To see at which share of Al replaced by B AlN (wurtzite) attains a Young's modulus of 533.84 GPa, within 30.00 GPa, we run a sequence of calculations with PBEsol in VASP. We should keep in mind that runs can only be made at the following settings: 0, 16.7, 66.7, 83.3 and 100 %.

We begin at 100 % and obtain 875.56 GPa. With the first run at one end of the range and its value too high, there is only one direction left to search. 83.3 % comes next and yields 652.33 GPa. A straight line through the last two runs reaches the target at about 74 %. The nearest available setting is 66.7 %, and it gives 528.60 GPa. The result is close enough to the target of 533.84 GPa, and no further runs are needed.